Goal: find, among 14 crystals of space group Cm, a crystal with a minimum direct gap of 0.31 eV, within 0.07 eV. We run PBEsol in SIESTA on one candidate at a time.

Earlier calculations give us the formation energy for each candidate, listed here:

| candidate | formation energy (eV/atom) |
|---|---|
| Ge3Te2S | -0.17 |
| Al2GaIn3N6 | -0.64 |
| Ge4PbTe3Se2 | -0.20 |
| AlIn3O6 | -1.87 |
| Tl3Cu5O4 | -0.37 |
| YScGaN3 | -1.50 |
| Ga3InN4 | -0.55 |
| Nb2SnPb3O9 | -2.03 |
| Zn6Cd2SeS7 | -0.68 |
| MgZn5O6 | -1.83 |
| AlB3PN3 | -0.83 |
| Cd6Te3SeS2 | -0.44 |
| Sc2InBN4 | -1.09 |
| Mg6Te3SeS2 | -1.07 |

So to pick the next candidate, we lean on what earlier results show for crystals of space group Cm: those with a higher formation energy mostly have a smaller minimum direct gap. Our first calculation is for AlB3PN3, and it gives 0.92 eV. The value being too high, the search turns to Ge4PbTe3Se2, which has a higher formation energy (-0.20 eV/atom). Its calculated value is 0.30 eV. That's within the tolerance of the target, so we have found our crystal.